The goal is the pressure at which ZnSn3O4 (P4mm) has a change in volume per atom of -11.1 %, to within 0.4 %. Each run uses rVV10 in the unnamed code. The available settings are 1.5, 3, 4.5 and 6 GPa. No others can be computed.

Start at 6 GPa. This gives -13.4 %.

The value from the first run is too low. That run used an extreme setting, so every remaining setting lies on one side. We try 4.5 GPa next and get -11.2 %. This is within the tolerance. The search ends.